**Which strain along [001] under uniaxial stress gives HfSiO4 (I4_1/amd) the wanted transverse strain**

To find the strain along [001] under uniaxial stress at which the transverse strain of HfSiO4 (I4_1/amd) is 0.14 %, within 0.03 %, I ran a series of calculations with r2SCAN in VASP 6.6.1. Runs are possible only at -1, -0.5, +0.5 and +1 %, so that is the set of settings to choose from.

At -1 %, the first calculation came out at 0.30 %. Since the value was too high and a crystal that is stretched in one direction usually shrinks across it, the sensible next step was +0.5 %. It gave -0.15 %.

From a linear estimate based on the last two runs, the target should lie near -0.47 %, so I went to the nearest available setting, -0.5 %, and got 0.15 %. Since this lies within the tolerance, the search was complete after three runs.